We look for the pressure at which AlB3N4 (R3m) has a lattice parameter c of 26.6775 Å, within 0.0060 Å, using MACE-MPA-0 in MACE 0.3.16. We can run the calculations at 0, 1.5, 3 and 4.5 GPa, and at no other settings.

The first run, at 4.5 GPa, gives 26.5924 Å. Because pressure usually shortens the lattice parameters, a value that is too low calls for 1.5 GPa next. This run gives 26.6796 Å. That is close enough to the target of 26.6775 Å, and the search stops. Between the runs, exactly 26.6775 Å is reached at about 1.57 GPa, by interpolation.